The goal is to find the share of S replaced by Te that gives ZnS (wurtzite) a maximum gap near the Fermi level of 1.19 eV, within 0.10 eV. Calculations with HSE06 in the unnamed plane-wave code are used for this. The set of possible settings is 0, 5.56, 12.5 and 25 %, and no others can be run.

The search begins at 5.56 %. Here the result is 3.05 eV. The result is above the target. With only one run, the direction is not yet known. A second run at 12.5 % gives 2.61 eV. The last step went the right way but not far enough. The next run is therefore at 25 %, further on. It gives 1.19 eV. This is within the tolerance. The search is complete.

The next table summarizes the runs. Each row is one run, in the order it was made.

\begin{tabular}{lr}
\hline
share replaced (\%) & max. gap near the Fermi level (eV) \\
\hline
5.56 & 3.05 \\
12.5 & 2.61 \\
25 & 1.19 \\
\hline
\end{tabular}